Task: find the strain along [1-100] under uniaxial stress at which the energy of the first bright exciton of BN (P6_3/mmc) reaches 6.038 eV, within 0.010 eV. Each trial is a G0W0+BSE calculation in VASP. Before these calculations, the structures had been relaxed with another method, r2SCAN+rVV10. Keep in mind that calculations are possible at 0, +1.2, +2.4 and +3.6 % only.

Starting at +1.2 %, the result is 6.071 eV.

At this point the result is too high, but one run cannot show the direction. A second run at 0 % yields 6.119 eV.

A straight line through the last two runs reaches the target at about +2.0 %. The nearest available setting is +2.4 %, which gives 6.016 eV.

Between the neighbouring settings +1.2 % and +2.4 %, the results bracket 6.038 eV, yet both miss the tolerance. Of the two, +2.4 % comes closest with 6.016 eV. Interpolating linearly, the target would be reached near +1.9 %.